Goal: the share of Li replaced by Na at which the maximum zone-centre vibration frequency of Li3TaSe3S (R3m) reaches 446.8 cm⁻¹, within 1.0 cm⁻¹. Calculations use PBEsol in the unnamed plane-wave code. The choice is limited to 0, 33.3, 66.7 and 100 %. Runs at other settings are not possible.

At 66.7 %, the first calculation gives 431.4 cm⁻¹. This is too low. One run does not show which way to go, so a second run is made at 0 %. It gives 446.9 cm⁻¹. This is within the tolerance. The search ends here.